# Locating a prescribed band gap within a set of crystals of space group Cm

Out of 10 crystals of space group Cm, one is sought whose band gap equals 2.01 eV within 0.10 eV. The band gap is computed candidate by candidate with WC in Quantum ESPRESSO. Before these calculations, all structures had been relaxed with r2SCAN.

The following table gives the known mean atomic mass of each candidate.

\begin{tabular}{lr}
\hline
candidate & mean atomic mass (u) \\
\hline
ZrHfSi2O8 & 38 \\
Ge5SnC6 & 46 \\
MgCdO2 & 42 \\
Mg2Ge2Te3Se3 & 81 \\
GeBi2Te2S2 & 116 \\
Ge2Sb2Te5 & 114 \\
Ge2Sb2S5 & 61 \\
TaW3Mo2 & 154 \\
LaYSc3BiO9 & 48 \\
Ta3SbN4O4 & 65 \\
\hline
\end{tabular}

Earlier work on crystals of space group Cm links the mean atomic mass to the band gap inversely. Where the mean atomic mass is higher, the band gap mostly falls. This guides the selection.

First, ZrHfSi2O8 is examined. Its band gap is 4.20 eV. Since the result is too high, a candidate with a higher mean atomic mass is chosen. Mg2Ge2Te3Se3 has a mean atomic mass of 81 u and gives 0.00 eV. A straight line through the last two results puts the target at a mean atomic mass of about 60 u. Of the remaining candidates, Ge2Sb2S5 comes nearest, with 61 u. It gives 0.19 eV. Since the result is too low, a candidate with a lower mean atomic mass is chosen. MgCdO2 has a mean atomic mass of 42 u and gives 0.89 eV. The search ends without a match. The results so far and the rule that guided the search put the mean atomic mass of the wanted crystal between 38 u and 42 u. None of the untried candidates falls in that range. The closest result was that of MgCdO2, at 0.89 eV.